Among 11 crystals of space group P3m1, one with a maximum zone-centre phonon frequency without LO shift of 269.65 cm⁻¹, within 9.00 cm⁻¹, was sought by calculating candidates in sequence with the unnamed code and PBE+D3(BJ). Earlier calculations give the mean nearest-neighbour distance for every candidate, as shown below.

| candidate | mean nearest-neighbour distance (Å) |
|---|---|
| ScAlTe3 | 2.746 |
| In2SeS | 2.597 |
| Ti2SeS3 | 2.429 |
| Hf2Se3S | 2.626 |
| AgSbBr4 | 2.770 |
| Zr2SeS3 | 2.577 |
| Al8Se5S3 | 2.400 |
| ZrPbN2 | 2.133 |
| W2Te3Se | 2.664 |
| In8Te2Se3S3 | 2.665 |
| Hf3TiSe4S4 | 2.553 |

In earlier results for crystals of space group P3m1, those with a larger mean nearest-neighbour distance mostly had a lower maximum zone-centre phonon frequency without LO shift. I relied on this when choosing the next candidate.

I began with Al8Se5S3, which gave 478.26 cm⁻¹. To bring the value down, I chose In8Te2Se3S3, whose mean nearest-neighbour distance is larger at 2.665 Å. Its result was 254.85 cm⁻¹. I estimated the required mean nearest-neighbour distance at about 2.647 Å with a straight line through the last two points. W2Te3Se, at 2.664 Å, was the closest match left and gave 273.90 cm⁻¹. This crystal is the one that was sought, and the search ended after three runs.